Screening crystals that contain germanium for a target density

Sought is the one among 13 crystals that contain germanium whose density equals 6.85 g/cm³ within 0.30 g/cm³. Each candidate is calculated in turn with PET-OMat-S using UPET.

Known values of mean atomic mass for all candidates:

```
candidate    structure  mean atomic mass (u)
ScGeSbTe4         F222                107.11
Si3Ge3C2           R3m                 40.77
Si14GeSn         P-42m                 36.53
Pt4SiGe           C2/m                146.84
Ru3Mo3SiGe2        P-6                 84.93
Co2SiGe           P2_1                 54.65
Ge2SiN4          I-42d                 32.77
Si5GeSnC          Amm2                 42.97
La2Ni4Si3Ge       Amm2                 66.95
NbW4Si7Ge3          Cm                 82.85
ZrPtGe2         Pmn2_1                107.89
Si5Ge2            Imma                 40.81
Co3NiSi3Ge          R3                 49.05
```

In earlier results for crystals that contain germanium, those with a higher mean atomic mass were mostly the ones with a higher density. This is used to pick the next candidate. First comes Si14GeSn, whose density comes out as 2.84 g/cm³. This is too low, so a crystal with a higher mean atomic mass comes next: NbW4Si7Ge3, whose mean atomic mass is 82.85 u. It gives 9.56 g/cm³. The last two results, joined by a straight line, point to a mean atomic mass of about 64.17 u. Taking La2Ni4Si3Ge (66.95 u), the closest remaining, gives 6.68 g/cm³. With this crystal found, the search is complete after three runs.